Selecting among crystals of three elements by effective hole mass

Task: find which of 14 crystals of three elements has an effective hole mass of 0.411 mₑ, within 0.070 mₑ. Effective hole mass is calculated one candidate at a time with PBE in Quantum ESPRESSO. The candidates and their minimum direct gaps, from earlier calculations:

```json
[
  {"candidate": "Al4AsP3", "structure": "R3m", "minimum direct gap (eV)": 2.2},
  {"candidate": "GaB3P4", "structure": "P-43m", "minimum direct gap (eV)": 0.4},
  {"candidate": "GaIn5P6", "structure": "P3m1", "minimum direct gap (eV)": 0.4},
  {"candidate": "Mg6ZnS7", "structure": "R-3m", "minimum direct gap (eV)": 2.2},
  {"candidate": "CsRbH2", "structure": "P4/mmm", "minimum direct gap (eV)": 2.2},
  {"candidate": "KTlI2", "structure": "P-3m1", "minimum direct gap (eV)": 3.0},
  {"candidate": "LaAlO3", "structure": "I4/mcm", "minimum direct gap (eV)": 3.7},
  {"candidate": "Zn4GeO5", "structure": "R3m", "minimum direct gap (eV)": 0.8},
  {"candidate": "Na3Ag2F5", "structure": "Immm", "minimum direct gap (eV)": 1.4},
  {"candidate": "Ga4As3P", "structure": "Amm2", "minimum direct gap (eV)": 0.4},
  {"candidate": "KTlBr2", "structure": "P-3m1", "minimum direct gap (eV)": 3.2},
  {"candidate": "Sc2GaN3", "structure": "Immm", "minimum direct gap (eV)": 1.7},
  {"candidate": "KNaCl2", "structure": "P-3m1", "minimum direct gap (eV)": 4.9},
  {"candidate": "Be4CdSe5", "structure": "I-4m2", "minimum direct gap (eV)": 2.3}
]
```

Earlier results for crystals of three elements mostly pair a larger minimum direct gap with a larger effective hole mass. The next candidate is chosen on that basis.

The first candidate is KTlI2, with an effective hole mass of 1.227 mₑ. To bring the value down, Sc2GaN3 (minimum direct gap 1.7 eV, so smaller) is tried: 0.438 mₑ. This is close enough to 0.411 mₑ. The crystal sought has been found after two runs.